The question is at which thickness of a film with (100) faces the mean nearest-neighbour distance of GaAlN2 (Pca2_1) reaches 1.8607 Å, within 0.0030 Å. Calculations with r2SCAN in VASP answer it. Calculations are available only at 5.4, 8.2, 10.9 and 13.6 Å, so the answer must be chosen from these settings.

The search begins at 8.2 Å with a value of 1.8345 Å.

The result lies below the target, but one run cannot tell which way the setting should move. A run at 10.9 Å gives 1.8503 Å.

As the previous step helped but did not suffice, the setting is moved on to 13.6 Å. The result is 1.8601 Å.

This agrees with the target of 1.8607 Å within the tolerance, so the search ends after three runs.